Searching crystals that contain sodium for a chosen Debye temperature

So here's the problem: of 13 crystals that contain sodium, which one has a Debye temperature of 301 K, to within 7 K? We'll compute the Debye temperature one candidate at a time, with r2SCAN in GPAW.

Here's the mean atomic mass of each candidate, known before we start.

```
candidate,structure,mean atomic mass (u)
Rb2NaYCl6,Fm-3m,49.55
NaCuS,P4/nmm,39.53
NaMg2AlSe4,I-42m,51.81
NaAlSe2,I-42d,51.98
NaPb,P4/mmm,115.09
NaLiPtH4,I-4m2,32.72
Na3LiBr4,Pm-3m,49.44
NaCuSe,P4/nmm,55.17
Na3BiSe4,I-43m,74.23
Na3PSe4,I-43m,51.98
NaTiAs,P4/nmm,48.59
NaLi5Sb2,P3m1,37.65
NaLi5Bi2,P3m1,59.46
```

We can lean on what is known for crystals that contain sodium. There, those with a higher mean atomic mass have mostly shown a lower Debye temperature, and this guides the choice.

1. So we try Na3BiSe4 first, and the Debye temperature is 95 K.
2. The value is below the target, so we move to NaLi5Sb2, with its lower mean atomic mass of 37.65 u. It gives 321 K.
3. Using a straight line through the two latest results, we'd want a mean atomic mass of about 40.89 u. Among those left, NaCuS is nearest at 39.53 u, and its result is 352 K.
4. The rule of thumb doesn't hold for NaCuS: the result got further from the target, so other things matter besides the mean atomic mass. Since that's too high, we look for a higher mean atomic mass. For NaAlSe2 the mean atomic mass is 51.98 u, and the result is 204 K.
5. A straight line through the last two results puts the target at a mean atomic mass of about 43.82 u. Of the crystals left, NaTiAs comes nearest with 48.59 u, and it gives 302 K.

That is within the tolerance, so this crystal is the one we were looking for, found after five runs.